Which of 15 crystals of two elements has a minimum direct gap of 1.038 eV, within 0.200 eV? Candidates were calculated one at a time with TPSS in VASP. Before these calculations, the structures had been relaxed with PBE.

The table below lists the known mean atomic mass of each candidate.

| candidate | mean atomic mass (u) |
|---|---|
| Ta2O5 (Pbam) | 63 |
| RbAu (CsCl type) | 141 |
| ZnS (P6_3mc) | 49 |
| ZnS (wurtzite) | 49 |
| AlN (wurtzite) | 20 |
| CeO2 (fluorite) | 57 |
| MgF2 (rutile) | 21 |
| SiC (R3m) | 20 |
| AlSb (wurtzite) | 74 |
| SiO2 (P6_322) | 20 |
| MgO (wurtzite) | 20 |
| OsSi (P2_13) | 109 |
| ZnS (zinc blende) | 49 |
| KF (rock salt) | 29 |
| Si3N4 (P6_3/m) | 20 |

The choice was guided by earlier results for crystals of two elements, in which a higher mean atomic mass mostly went with a smaller minimum direct gap.

First, AlN was calculated: 4.040 eV.

Being too high, the result pointed to a higher mean atomic mass. AlSb (74 u) was calculated next and gave 1.104 eV.

This crystal met the target within the tolerance, so the search ended here.